We seek the pressure at which Al (P6_3/mmc) has a minimum optical phonon frequency of 93.0 cm⁻¹ (tolerance 1.0 cm⁻¹). The minimum optical phonon frequency is calculated with LDA, using VASP 6.6.1. Calculations can only be run at the following settings: 0, 1.5, 3 and 6 GPa.

At 0 GPa the result is 80.3 cm⁻¹.
Since the first run was already at an end of the range and came out too low, all remaining settings lie on one side. 1.5 GPa is next and gives 84.8 cm⁻¹.
Linearly, the target would lie at about 4.2 GPa. The closest setting available is 3 GPa. It gives 92.6 cm⁻¹.
The result agrees with the target of 93.0 cm⁻¹ within the tolerance, so no further runs are needed.